For WMo5N6 (P-3m1), the aim is a mean nearest-neighbour distance of 2.14 Å, within 0.01 Å. The shear strain between [0001] and [11-20] is varied, and each setting is calculated with PET-OMAD-S in UPET. Runs can be carried out at 0, +2.25, +4.5 and +6.75 %, and at no other setting.

Starting at 0 %, the calculation returns 2.16 Å. The first run used an extreme setting, and its value was too high. Only settings on one side therefore remain. The next run uses +2.25 %. It gives 2.14 Å. The target of 2.14 Å is thus met within the tolerance. The search ends after two runs.